This search looks for the strain along [010] under uniaxial stress that brings the minimum direct gap of ZrHf3O8 (Pmm2) to 4.51 eV (tolerance 0.01 eV). Calculations use optB88-vdW in CP2K. The crystal structures were relaxed beforehand with PBE. The available settings are limited to 0, +1, +2 and +3 %, and the answer must be sought among these.

First run at +1 %: 4.57 eV. Above target. A second run at 0 % should show the direction. It gives 4.61 eV. That went the wrong direction. Next is +2 % on the other side, which gives 4.51 eV. This falls within the tolerance of the target, and the search ends after three runs.